# Search over biaxial strain in the (10-10) plane for a target mean nearest-neighbour distance of CdHgTeS (R3m)

The task is to find the biaxial strain in the (10-10) plane at which CdHgTeS (R3m) has a mean nearest-neighbour distance of 2.5821 Å, within 0.0010 Å. The calculations use LDA in SIESTA 5.4.2. Results can be obtained at -1.5, -0.75, 0, +0.75 and +1.5 % only.

A first calculation at 0 % yields 2.5903 Å. So far the value is too high. It is known that stretching a crystal usually moves its atoms apart. This points to −0.75 % as the next setting. The result is 2.5843 Å.

The last step went the right way, but not far enough. The next run goes further, to −1.5 %. It gives 2.5787 Å. The target 2.5821 Å is bracketed by two neighbouring settings, −1.5 % and −0.75 %. Both results lie outside the tolerance. So no setting is found. The closest is −0.75 %, which gives 2.5843 Å. Linear interpolation suggests about −1.04 %.